**Selecting a crystal from crystals with the fluorite structure that contain hydrogen by its Young's modulus**

This search looks among 8 crystals with the fluorite structure that contain hydrogen for one whose Young's modulus is 241.6 GPa within 6.0 GPa, calculating candidates one by one with PBE in VASP. For each candidate, the mean nearest-neighbour distance has already been calculated, and these values are collected in the following table.

```
candidate  mean nearest-neighbour distance (Å)
CrH2                                      1.78
LuH2                                      2.17
CaH2                                      2.35
NbH2                                      1.97
ErH2                                      2.26
LaH2                                      2.45
MoH2                                      1.91
VH2                                       1.82
```

The choice of candidates was guided by earlier results for crystals with the fluorite structure that contain hydrogen, in which a larger mean nearest-neighbour distance mostly came with a lower Young's modulus.

The search starts with CaH2, for which the Young's modulus is 76.8 GPa. The result is below the target, so CrH2, with a smaller mean nearest-neighbour distance of 1.78 Å, is calculated next and gives 253.5 GPa. A straight line through the last two results puts the target at a mean nearest-neighbour distance of about 1.82 Å. Of the remaining candidates, VH2 comes closest (1.82 Å), and it gives 236.5 GPa. This crystal therefore meets the target of 241.6 GPa, which completes the search after three runs.